The question for GeS (Pnma) is at which strain along [001] under uniaxial stress its minimum direct gap reaches 1.17 eV, within 0.01 eV. We answer it with TM calculations in VASP. We did not relax the structures with the same method. They had been relaxed with r2SCAN+rVV10 before these calculations. The calculations can be done at -1.6, -0.8, 0, +0.8 and +1.6 % and at no other settings.

The first run, at +1.6 %, gives 1.23 eV. The first run already used the setting at the end of the range, and its value came out too high. Only settings on one side remain, so the next run used 0 %, which gave 1.19 eV. A straight line through the last two runs reaches the target at about −0.80 %. The nearest setting available is −0.8 %, and it gives 1.17 eV. The value is within the tolerance, and we stopped the search at this point, after three runs in total.